This section searches for the pressure at which InBSbP (R3m) has a lattice parameter a of 3.806 Å, within 0.005 Å. The runs use PBEsol in VASP. No values are stored for settings other than 0, 1.5, 3 and 6 GPa.

The search opens with a run at 0 GPa, which gives 3.904 Å.

It is known that pressure usually shortens the lattice parameters. With the current value too high, the next setting is 3 GPa, and it gives 3.852 Å.

By a linear estimate from the last two runs, the target lies at about 5.7 GPa. Running at 6 GPa, the nearest available setting, gives 3.808 Å.

That result is close enough to 3.806 Å, and the search stops after three runs.

Each run mentioned so far is given below, in order of execution.

| pressure (GPa) | a (Å) |
|---|---|
| 0 | 3.904 |
| 3 | 3.852 |
| 6 | 3.808 |